### Biaxial strain in the (001) plane and the band gap of HfSi5N8 (I-4)

For HfSi5N8 (I-4), the aim is a band gap of 3.879 eV within 0.010 eV, reached by varying the biaxial strain in the (001) plane. The runs use r2SCAN in VASP 6.6.1. Calculations are available only at the settings 0, +1, +2 and +3 %.

The opening run is made at 0 % and gives 3.958 eV. The value from the first run, made at the end of the available range, is too high. The search accordingly moves to the settings that remain on one side, beginning with +1 %, which gives 3.957 eV.

The last step did not go far enough, so +3 % follows, with a result of 3.685 eV. A straight line through the last two runs reaches the target at about +1.6 %. The nearest available setting is +2 %, which gives 3.874 eV. This satisfies the tolerance, which concludes the search.